Which of 12 films that contain silicon has a work function of 4.66 eV, within 0.04 eV? We calculate the work function one candidate at a time with RPBE in SIESTA. Earlier calculations give the mean nearest-neighbour distance of each candidate:

```
candidate          crystal structure                     film  mean nearest-neighbour distance (Å)
WMoSi4(100)                     C2/m                    7.8 Å                                 2.57
NiPdSi2(010)                       –  11 Å, Si at the surface                                 2.36
Ni2Pd2Si3Sn(010)                   –  11 Å, Sn at the surface                                 2.41
CoNi3Si3Ge(100)                    –   8 Å, Ge at the surface                                 2.31
Si2C(100)                       Imm2                    4.8 Å                                 1.96
CoNi3Si4(100)                      –   8 Å, Si at the surface                                 2.31
Ni2Pd2Si3Ge(010)                   –  11 Å, Ge at the surface                                 2.39
TiNiSi2(001)                    Pmmn                    9.7 Å                                 2.40
NiSi(100)                       Pnma                    5.1 Å                                 2.31
AlCoNi3Si3(100)                    –   8 Å, Al at the surface                                 2.31
Li5Ga6Ru5Si4(110)                  –  11 Å, Si at the surface                                 2.55
CoNi3Si3Sn(100)                    –   8 Å, Sn at the surface                                 2.32
```

The choice is guided by earlier results for films that contain silicon: where the mean nearest-neighbour distance is larger, the work function is mostly smaller.

Starting with Si2C(100), we obtain 5.06 eV. Too high. The next choice is CoNi3Si3Ge(100), whose mean nearest-neighbour distance of 2.31 Å is larger, and its result is 4.64 eV. The result is close enough to 4.66 eV, and this crystal completes the search.